## Selecting from crystals of two elements by longitudinal speed of sound

Of 12 crystals of two elements, one was sought with a longitudinal speed of sound of 5.8 km/s, within 0.2 km/s. The longitudinal speed of sound was calculated candidate by candidate, using SevenNet-l3i5 in SevenNet 0.13.0.

Candidates, with their mean atomic mass already known:

| candidate | structure | mean atomic mass (u) |
|---|---|---|
| Ca2Si | antifluorite | 36.08 |
| SiC | rock salt | 20.05 |
| NbP | rock salt | 61.94 |
| VZn3 | Cu3Au type | 61.77 |
| GaPt3 | Cu3Au type | 163.74 |
| PtW | Pmma | 189.46 |
| TiO2 | P3_121 | 26.62 |
| Pd3Pt | Cu3Au type | 128.59 |
| RuSi | P2_13 | 64.58 |
| Mg2Pt | P6_222 | 81.23 |
| AuPt | R-3m | 196.03 |
| MgO | rock salt | 20.15 |

The next candidate was chosen using earlier results for crystals of two elements, in which a higher mean atomic mass mostly came with a lower longitudinal speed of sound. The first crystal calculated was VZn3, with a result of 5.1 km/s. Result too low. Moved to a lower mean atomic mass with TiO2 (26.62 u): 5.8 km/s. Its result lay within the tolerance, so this was the crystal looked for. The search ended after two runs.